**The mean nearest-neighbour distance of crystals that contain titanium: a screening**

The task: among 9 crystals that contain titanium, find a crystal with a mean nearest-neighbour distance of 2.304 Å, within 0.010 Å. Quantum ESPRESSO with PBEsol calculates one candidate after another.

The table below lists the mean atomic mass of each candidate, which is already known:

```
candidate  structure  mean atomic mass (u)
BaCaTi2O6       Pmm2                 36.91
Ti2NClF2        Pmmm                 30.53
SrTi2PbO6     P4/mmm                 48.65
TiNiWMo        F-43m                 96.59
TiNbCN           R3m                 41.70
Hf2TiN3        P-3m1                 74.48
TiTa2C3         C2/m                 74.30
TiVCN         P4/mmm                 31.21
TiTa2NbC4       C2/m                 68.84
```

The choice follows a trend from earlier results for crystals that contain titanium: those with a higher mean atomic mass mostly have a larger mean nearest-neighbour distance. A first calculation for TiNiWMo yields 2.645 Å. Too high, so we pick a crystal with a lower mean atomic mass, namely SrTi2PbO6 at 48.65 u. It yields 2.110 Å. A linear estimate from the last two results points to a mean atomic mass near 66.03 u. The closest remaining candidate is TiTa2NbC4 (68.84 u), which yields 2.188 Å. Since the value is too low, we choose Hf2TiN3, with a higher mean atomic mass of 74.48 u. The calculation gives 2.192 Å. The search ends here without a match. The results so far, together with the rule that guides the search, place the wanted crystal at a mean atomic mass between 74.48 u and 96.59 u, but none of the untried candidates falls in that range. The closest result is that of Hf2TiN3, at 2.192 Å.